The search covers 9 crystals of space group R3m, of which one with a density of 7.641 g/cm³, to within 0.060 g/cm³, is required. Each candidate is calculated individually with PET-OMat-S in UPET. For each candidate, the mean atomic mass is already available and is listed below.

```
candidate    mean atomic mass (u)
AlGa4P5                     46.07
Mg2Cd5S7                    59.65
Al2GaInBAs5                 62.39
Cd4Te3Se                   113.93
Al2In3AsP4                  59.72
Ga4SbAs2P                   72.68
SrTiO3                      36.70
Pb7Se3S4                   129.68
CuBS2                       34.62
```

For crystals of space group R3m, earlier results suggest that a higher mean atomic mass usually accompanies a higher density, and the candidates are chosen with this in mind.

For Al2In3AsP4, the first candidate, the calculation yields 4.027 g/cm³. Being too low, this value points to a crystal with a higher mean atomic mass. Pb7Se3S4, with 129.68 u, is calculated next and gives 7.608 g/cm³. This identifies the crystal sought, and the search concludes after two runs.